The question here is at which biaxial strain in the (001) plane the density of SnSiO4 (Pmn2_1) reaches 5.736 g/cm³, within 0.005 g/cm³. Calculations with vdW-DF-C09 in SIESTA 5.4.2 are used to answer it. Within this work, runs are possible at -1, -0.5, 0, +0.5 and +1 % and at no other settings.

First, 0 % is tried, giving 5.760 g/cm³. It is known that stretching a crystal usually lowers its density. With the present value too high, the next run therefore uses +0.5 %, which yields 5.737 g/cm³. With this value inside the tolerance, the search is complete after two runs.